# Volume per atom of NaLuSeS (I4_1md) as a function of strain along [110] under uniaxial stress

For NaLuSeS (I4_1md), we look for the strain along [110] under uniaxial stress that brings the volume per atom to 23.046 Å³, to within 0.007 Å³, using PBE calculations in the unnamed code. Runs can be done only at 0, +0.5, +1 and +1.5 %, and at no other settings.

The first run, at +1 %, gives 23.145 Å³. So far the result is too high, and stretching a crystal usually gives it more volume. That points to +0.5 %, and the run there gives 23.098 Å³. A linear estimate from the last two runs points to about −0.05 %. The closest setting we can use is 0 %, and it gives 23.050 Å³. That is within tolerance of the target, so the search stops here after three runs.

Here are all the runs from above, in the order they were carried out.

| strain (%) | volume per atom (Å³) |
|---|---|
| 1 | 23.145 |
| 0.5 | 23.098 |
| 0 | 23.050 |